Locating a crystal with a chosen formation energy among crystals that contain niobium

Which of 8 crystals that contain niobium has a formation energy of -0.639 eV/atom, within 0.030 eV/atom? We answer this by calculating one candidate at a time with PBE+D3(BJ) in VASP 6.6.1. We begin from values obtained in earlier calculations. The volume per atom of each candidate is shown below.

| candidate | structure | volume per atom (Å³) |
|---|---|---|
| TiNbI8 | C2 | 36.059 |
| NbSbTe4 | P-6m2 | 27.409 |
| NbSe2 | R-3m | 21.305 |
| NbPtSe4 | P2/m | 21.360 |
| Nb3Se2S4 | P1 | 19.394 |
| NbFeTe3 | P2_1/m | 23.823 |
| NbReMo2Se8 | Imm2 | 19.907 |
| TaNbMo2S8 | P-6m2 | 17.976 |

The choice is guided by earlier results for crystals that contain niobium. In those, crystals with a larger volume per atom mostly show a higher formation energy.

For NbFeTe3, the first candidate, the formation energy is -0.290 eV/atom. We are above the target and go to a smaller volume per atom: the calculation for Nb3Se2S4, with a volume per atom of 19.394 Å³, yields -1.064 eV/atom. From a linear estimate through the two most recent results, the target should lie at a volume per atom of about 21.826 Å³. The next candidate is NbPtSe4, with 21.360 Å³, and it gives -0.443 eV/atom. A straight line through the last two results puts the target at a volume per atom of about 20.739 Å³. Of the remaining candidates, NbSe2 (21.305 Å³) comes nearest. It gives -0.819 eV/atom. After four runs, the search comes to an end without finding the crystal. With a target of -0.639 eV/atom, the results and the guiding rule narrow the volume per atom to the range from 21.305 Å³ to 21.360 Å³. None of the candidates not yet computed lies inside it. The result closest to the target was that of NbSe2, at -0.819 eV/atom.